Searching among crystals that contain palladium for a target elastic constant C11

The aim is to find which of 10 crystals that contain palladium has an elastic constant C11 of 256 GPa, within 10 GPa. The elastic constant C11 is calculated for one candidate at a time with SevenNet-l3i5 in SevenNet. The table below lists the formation energy of every candidate, taken from earlier calculations.

| candidate | structure | formation energy (eV/atom) |
|---|---|---|
| Ta6AuPd | Pm-3 | -0.0666 |
| Ni5Pd | P-6m2 | 0.0513 |
| LiPd | CsCl type | -0.4345 |
| AgPd2Sn | Heusler | -0.4032 |
| MnCoPd3Pt3 | P-4m2 | -0.1766 |
| Al3Ni2Cu3Pd4 | P3m1 | -0.4300 |
| CaZrPd2Sn2 | R3m | -0.7684 |
| NiPd2SiGe2 | P-4m2 | -0.3226 |
| AlGaFePd | P4mm | -0.5238 |
| La3Pd2 | R-3 | -0.6742 |

For crystals that contain palladium, earlier results show that a higher formation energy mostly goes with a higher elastic constant C11, and the choice of candidates followed this trend. Starting with Ni5Pd, the calculated elastic constant C11 is 316 GPa. Because this is too high, we move to a lower formation energy and calculate Ta6AuPd, whose formation energy is -0.0666 eV/atom. This gives 312 GPa. The result is above the target, so we choose a crystal with a lower formation energy, namely MnCoPd3Pt3 (-0.1766 eV/atom). It gives 263 GPa. This crystal is therefore the one the search was looking for.